Here the strain along [0001] under uniaxial stress is varied until the uniaxial stress of Si3Ge3N8 (R-3m) lies within 1.0 GPa of -8.2 GPa. Every run uses PBEsol and the program VASP 6.6.1. Only the settings -2.4, -1.2, +1.2 and +2.4 % can be computed. Intermediate values are not available.

The first run, at +1.2 %, gives 7.3 GPa. As the current value is too high and more stretching needs more tensile stress, the search moves to -2.4 %. This gives -15.4 GPa. A linear estimate from the last two runs puts the target at roughly -1.3 %. The nearest setting we can use is -1.2 %, and there the result is -7.6 GPa. We are within the tolerance, so the search is complete.